Finding the biaxial strain in the (001) plane that gives Si3GeO8 (Cmmm) a target minimum direct gap

The target here is a minimum direct gap of 3.836 eV for Si3GeO8 (Cmmm), accepted within 0.030 eV. Runs at different values of the biaxial strain in the (001) plane are calculated with PBEsol in VASP 6.6.1 until one meets it. Calculations are possible at -1.5, 0, +1.5 and +3 %. Settings in between these values are not covered.

A first run is made at +1.5 %. It gives 3.678 eV.

This is below the target, and a single run does not show which way to move, so a second run is made at 0 %. It gives 3.851 eV. This value matches 3.836 eV within the tolerance, which ends the search.